The task is to find which of 11 crystals that contain chromium has a formation energy of −1.658 eV/atom, within 0.100 eV/atom. The formation energy is calculated for one candidate at a time with PBE in Quantum ESPRESSO. The table below gives the known mean atomic mass for every candidate.

\begin{tabular}{lrr}
\hline
candidate & structure & mean atomic mass (u) \\
\hline
NbCrO4 & Cmmm & 35 \\
Cr7W6 & R-3m & 113 \\
Nb3CrO8 & Immm & 38 \\
CrFeB2 & I4\_1md & 32 \\
ZrCrRu2 & P4/mmm & 86 \\
ZrHf2CrC4 & C2/m & 69 \\
Ti2CrN3 & I4/mmm & 32 \\
CrFeO3 & R3c & 31 \\
CrFeAs & P-62m & 61 \\
CrMoSb4 & P2 & 106 \\
Ti2CrN3 & Immm & 32 \\
\hline
\end{tabular}

The choice of candidate follows a trend from earlier results for crystals that contain chromium: where the mean atomic mass is higher, the formation energy is mostly higher as well.

The first run, for Ti2CrN3 (Immm), yields a formation energy of −1.308 eV/atom.

Since the value is above the target, a crystal with a lower mean atomic mass is chosen next. This is CrFeO3, at 31 u, and it gives −1.634 eV/atom.

That is within the tolerance, which ends the search with this crystal.